**The biaxial strain in the (001) plane at which TaW2 (Fmmm) reaches the wanted density**

For TaW2 (Fmmm), we want a density of 18.943 g/cm³ (within 0.020 g/cm³) and ask which biaxial strain in the (001) plane gives it. Calculations with LDA in VASP 6.6.1 were used to find out. The runs were limited to -0.75, 0, +0.75 and +1.5 %, so no other settings were available to us.

At 0 %, the result is 19.080 g/cm³.

So far the value is too high. We know that stretching a crystal usually lowers its density, so the next step was +0.75 %, which gave 18.938 g/cm³.

We stopped here, since this result is within the tolerance. In total the search took two runs.

An interpolation between the runs puts the exact value of 18.943 g/cm³ at about +0.724 %.